We searched 11 crystals of space group P3m1 for a maximum zone-centre phonon frequency without LO shift of 652 cm⁻¹ (within 20 cm⁻¹). The maximum zone-centre phonon frequency without LO shift of each candidate was computed in turn with MACE-MPA-0 in MACE 0.3.16.

The mean nearest-neighbour distance of each candidate is known from earlier calculations and is listed below.

| candidate | mean nearest-neighbour distance (Å) |
|---|---|
| Mg3SiSe | 2.6529 |
| NbAlW3N5 | 2.1350 |
| V3Re7 | 2.7006 |
| CdPbTeSe | 2.8668 |
| Ga2SbP | 2.4617 |
| AlGa2BN4 | 1.7878 |
| Al3In3Sb4N2 | 2.4147 |
| InAuS2 | 2.4849 |
| CuAgSnBi | 2.7447 |
| In2Cu2Ag2Au3 | 2.7580 |
| YSc3Ga2N6 | 2.2281 |

In earlier results for crystals of space group P3m1, candidates with a larger mean nearest-neighbour distance mostly had a lower maximum zone-centre phonon frequency without LO shift, so we let the mean nearest-neighbour distance steer the search.

1. Calculating CuAgSnBi first, we find a maximum zone-centre phonon frequency without LO shift of 149 cm⁻¹.
2. The value lies below the target, so we move to NbAlW3N5, whose smaller mean nearest-neighbour distance of 2.1350 Å should help. It gives 646 cm⁻¹.

This is close enough to 652 cm⁻¹ to satisfy the tolerance, and we take this crystal as the result.